Goal for Al2Cu (I4/mcm): find the strain along [001] under uniaxial stress at which its density reaches 4.434 g/cm³, within 0.004 g/cm³. We calculate this with PBEsol in SIESTA. The available settings are limited to -1.2, 0, +1.2 and +2.4 %, and the answer must be sought among these.

The first run, at +2.4 %, gives 4.412 g/cm³. With the value too low and knowing that stretching a crystal usually lowers its density, we step over to +1.2 %. That run gives 4.434 g/cm³. That is within the tolerance, so the search stops here after two runs.